**Worked exercise: finding the biaxial strain in the (001) plane that gives Li2TiF6 (P4_2/mnm) a chosen mean nearest-neighbour distance**

Exercise: find the biaxial strain in the (001) plane for which the mean nearest-neighbour distance of Li2TiF6 (P4_2/mnm) equals 1.893 Å to within 0.002 Å. We use PBEsol, as implemented in Quantum ESPRESSO. Runs are possible only at the settings -4.5, -3, -1.5 and 0 %.

The first run is at 0 %. It gives 1.904 Å. The value so far is too high. We know that stretching a crystal usually moves its atoms apart. This tells us which side to search. The next setting is -3 %, and it gives 1.882 Å. The linear estimate is -1.5 %. Of the available settings, -1.5 % is nearest. It yields 1.893 Å. The value matches the target within the tolerance. The search is complete after three runs.